I searched 15 crystals of space group C2/m for an effective electron mass of 0.23 mₑ within 0.05 mₑ. The effective electron mass of each candidate was computed individually with LDA in GPAW 26.7.0. Before these calculations, I relaxed the crystal structures with PBEsol. The minimum direct gap of each candidate is known from earlier calculations and is listed in the following table.

| candidate | minimum direct gap (eV) |
|---|---|
| Al2O3 | 4.86 |
| Cu2Ag3Cl5 | 0.64 |
| Ga2HgSe2 | 0.91 |
| Sr2BiSbO6 | 2.65 |
| Ga2Si2O7 | 3.60 |
| Si2GeSnO8 | 2.51 |
| MgV2O6 | 2.62 |
| RbK5Cl6 | 4.77 |
| Zn3CdF8 | 2.90 |
| TiZnO3 | 3.54 |
| Si3SnO8 | 3.32 |
| In4GeO8 | 1.26 |
| LiGaSiO4 | 3.50 |
| Be3CdF8 | 5.10 |
| Si2GePbO8 | 1.30 |

Earlier results for crystals of space group C2/m show that those with a larger minimum direct gap mostly have a larger effective electron mass, and I used this to guide the choice. I began with TiZnO3, which gave 1.44 mₑ. The value was too high. Ga2HgSe2 has a smaller minimum direct gap (0.91 eV) and gave 0.11 mₑ. From the last two results, a linear estimate pointed to a minimum direct gap of about 1.15 eV. Among the remaining candidates, In4GeO8 was closest, with 1.26 eV, and its result was 0.20 mₑ. This crystal is the one that was sought, and the search ended after three runs.